Which of 15 crystals that contain indium had a mean nearest-neighbour distance of 2.43 Å, within 0.03 Å? To find out, we calculated the mean nearest-neighbour distance of one candidate at a time, using r2SCAN in the unnamed plane-wave code. The mean atomic mass of each candidate was known beforehand and is listed below.

| candidate | mean atomic mass (u) |
|---|---|
| Ti3InN2 (P6_3/mmc) | 47.7 |
| AlIn4As5 (R3m) | 86.1 |
| GaIn4N5 (R-3m) | 59.9 |
| Ba4Mg2In2SiGe3 (Fmm2) | 89.5 |
| In5AgTe3 (P-62m) | 118.3 |
| In4SbP3 (P-43m) | 84.2 |
| ScAl2InN4 (I-4) | 33.7 |
| Ga3InSbP3 (Pmm2) | 67.3 |
| YIn4N5 (C2/m) | 61.8 |
| Nb3In (P4/mmm) | 98.4 |
| AlGaIn2P4 (P-4m2) | 56.3 |
| InAgO (C2/m) | 79.6 |
| In2SbAs (Pmn2_1) | 106.6 |
| Y3Sc2InAs6 (P3m1) | 76.7 |
| TiInP2 (P4/mmm) | 56.2 |

From earlier results we knew that, for crystals that contain indium, the mean nearest-neighbour distance mostly rose with the mean atomic mass. So when we needed a larger mean nearest-neighbour distance, we looked at candidates with a higher mean atomic mass.

The search started with GaIn4N5. The calculation gave 2.27 Å. This was too low, so next we chose a crystal with a higher mean atomic mass: Ga3InSbP3, whose mean atomic mass is 67.3 u. It gave 2.44 Å. That was close enough, and we had found the crystal we were after.